Among 11 crystals of space group R-3m, we seek one with a band gap of 1.00 eV within 0.07 eV. The band gap is calculated for one candidate at a time with HSE03 in VASP. All calculations were performed on structures previously relaxed at the PBEsol level.

The table below lists the previously known mean atomic mass of each candidate.

| candidate | mean atomic mass (u) |
|---|---|
| Ga3AlN4 | 37 |
| NaInO2 | 42 |
| Pb7Se3S4 | 130 |
| KNa4LiSb2 | 48 |
| KNa4AgSb2 | 60 |
| KNa4CuSb2 | 55 |
| Cs4NbGaCl12 | 62 |
| AlIn3N4 | 53 |
| KNa4AuSb2 | 71 |
| K4ZnP2 | 41 |
| Sc3AlN4 | 27 |

Within crystals of space group R-3m, a higher mean atomic mass has mostly been found together with a smaller band gap in previous results, and this observation informs which candidate is examined next.

For the first candidate, K4ZnP2, the calculation yields 1.53 eV.

The value lies above the target. The next candidate, KNa4AgSb2, has a higher mean atomic mass of 60 u and gives 0.92 eV.

The linear estimate based on the preceding two results gives a mean atomic mass of roughly 58 u. We therefore calculate KNa4CuSb2 (55 u), the closest remaining candidate, and obtain 1.07 eV.

This crystal is therefore the one sought, and the search ends after three runs.